**AgF (rock salt): volume per atom controlled by biaxial strain in the (001) plane**

To locate the biaxial strain in the (001) plane that brings the volume per atom of AgF (rock salt) to 15.073 Å³ (tolerance 0.010 Å³), we carried out a series of PET-MAD-S 1.6 calculations with UPET. Calculations are available only at the following settings: 0, +0.75, +1.5 and +2.25 %.

We began at 0 %, which yields 14.922 Å³.

Because stretching a crystal usually gives it more volume, a value that is too low indicates on which side the target lies. The next run was therefore made at +0.75 % and yielded 15.001 Å³.

From a linear estimate based on the last two runs, the target should be reached near +1.43 %. The run at +1.5 %, the nearest available setting, gives 15.076 Å³.

With 15.076 Å³ at +1.5 %, the target of 15.073 Å³ is reached after three runs.